### Tuning the mean nearest-neighbour distance of In5As4P (I-4) by adjusting the biaxial strain in the (001) plane

The question here is at which biaxial strain in the (001) plane the mean nearest-neighbour distance of In5As4P (I-4) reaches 2.580 Å, within 0.001 Å. We answer it with PBEsol calculations in VASP 6.6.1. We were able to run the calculations at -2, -1, 0, +1 and +2 %, and at no other settings.

A first calculation at 0 % gives a value of 2.595 Å. With the value too high, the choice of the next setting follows from the fact that stretching a crystal usually moves its atoms apart. Accordingly, −1 % is tried next, and it yields 2.587 Å.

A straight line through the last two runs reaches the target at about −1.9 %. The nearest available setting is −2 %, which gives 2.580 Å. This is within the tolerance, and the search ends with three runs in total.